Calculations with rev-vdW-DF2, performed in VASP 6.6.1, are used to determine the share of S replaced by Se at which SnS2 (R-3m) attains a band gap of 0.283 eV, within 0.030 eV. Calculations can be carried out only at the following settings: 0, 33.3, 66.7, 91.7 and 100 %.

The initial run is made at 0 % and gives 1.135 eV. At the limit of the range the value obtained was higher than required. The search therefore moves inward to 33.3 %, for which the calculation gives 0.689 eV. Drawing a straight line through the two latest results gives about 63.6 % for the target. The run is made at 66.7 %, the nearest available setting, and yields 0.504 eV.

The direction was correct, though the step was too small. At 91.7 %, further along, the result is 0.366 eV. The previous step fell short of the target in the correct direction. A run further on, at 100 %, yields 0.301 eV. As this is within the tolerance of the target value, no further runs were made. The search required five runs.

The following table gives all runs in order of execution.

| share replaced (%) | band gap (eV) |
|---|---|
| 0 | 1.135 |
| 33.3 | 0.689 |
| 66.7 | 0.504 |
| 91.7 | 0.366 |
| 100 | 0.301 |